Among 9 crystals that contain oxygen, which one has a mean nearest-neighbour distance of 1.85 Å, within 0.01 Å? We calculate the mean nearest-neighbour distance one candidate at a time with PBEsol in GPAW. The table below gives the mean atomic mass, which we already have for each candidate.

| candidate | mean atomic mass (u) |
|---|---|
| SrPbSb4O12 (P-31m) | 54 |
| Ba2TiPbO6 (Fm-3m) | 63 |
| SnSiO4 (P-3m1) | 35 |
| Mg2ZrSiO6 (Pmm2) | 26 |
| TiSi3O8 (Cmmm) | 22 |
| BaSrFeBiO6 (F-43m) | 59 |
| LaTaO4 (P2/c) | 64 |
| NaAlO2 (P6_3/mmc) | 20 |
| Ba2LaNbO6 (P4/mmm) | 60 |

Among earlier results for crystals that contain oxygen, those with a higher mean atomic mass mostly have a larger mean nearest-neighbour distance, so that is what guides the choice here.

We start with BaSrFeBiO6, and its mean nearest-neighbour distance comes out as 2.12 Å.

The result is too high, so a crystal with a lower mean atomic mass comes next: Mg2ZrSiO6, with a mean atomic mass of 26 u. It gives 1.85 Å.

With that result, close to 1.85 Å, this crystal is the one the search was looking for.